Which of the crystals that contain niobium has the wanted maximum zone-centre phonon frequency without LO shift

The target is a maximum zone-centre phonon frequency without LO shift of 362.81 cm⁻¹, with a tolerance of 20.00 cm⁻¹. The candidates are 11 crystals that contain niobium. The maximum zone-centre phonon frequency without LO shift comes from LDA calculations in GPAW 26.7.0, one crystal at a time. For each candidate, the volume per atom is known from earlier calculations. The values follow.

```
candidate	structure	volume per atom (Å³)
Ta3Nb	P4/mmm	17.16
K2TaNbO6	P4/mmm	12.25
TaNbRuW	F-43m	15.46
Ta2NbC3	P-3m1	10.73
NbAlCo2	P4/mmm	12.12
TaNbSb2	Imm2	20.15
NbSi2	I4/mmm	14.26
TaNbP2	Imm2	15.23
NbW	Fd-3m	16.03
NbAlRu2	P4/mmm	14.04
NbS2	CdI2 type	17.64
```

For crystals that contain niobium, the maximum zone-centre phonon frequency without LO shift mostly falls as the volume per atom rises. Earlier results show this. The choice of the next candidate follows it. The search starts with TaNbRuW. The result is 246.85 cm⁻¹. Below the target. The search turns to NbAlRu2, whose volume per atom is 14.04 Å³, a smaller value. Its result is 374.67 cm⁻¹. This crystal is the match. The search took two runs.